Search among crystals of two elements for a set minimum direct gap

The search covers 13 crystals of two elements, and ends when a candidate with a minimum direct gap of 9.37 eV, within 0.40 eV, is found. Each G0W0@PBE calculation is done in VASP 6.6.1. The geometries come from an earlier relaxation with PBEsol. Known values of mean atomic mass for the candidates are as follows.

```
candidate     structure  mean atomic mass (u)
BeO            P4_2/mnm                  12.5
K3As           P6_3/mmc                  48.1
Si2Ge             I-4m2                  42.9
SiO2             P3_121                  20.0
SnO2             P6_222                  50.2
PbSe          rock salt                 143.1
BN             wurtzite                  12.4
Mg2Si      antifluorite                  25.6
LiCl           wurtzite                  21.2
GaP         zinc blende                  50.3
TiO2           P4_2/nmc                  26.6
ZrO2           I4_1/amd                  41.1
OsSi              P2_13                 109.2
```

The choice is guided by earlier results for crystals of two elements: in these, the minimum direct gap is mostly smaller where the mean atomic mass is higher.

SnO2 is tried first and gives 4.01 eV. The value is below the target. The next candidate has a lower mean atomic mass: BN, at 12.4 u, which gives 10.26 eV. The last two results, joined by a straight line, reach the target at a mean atomic mass of approximately 17.8 u. The next candidate is therefore SiO2 (20.0 u), giving 9.19 eV. This is the crystal being sought, so the search ends here.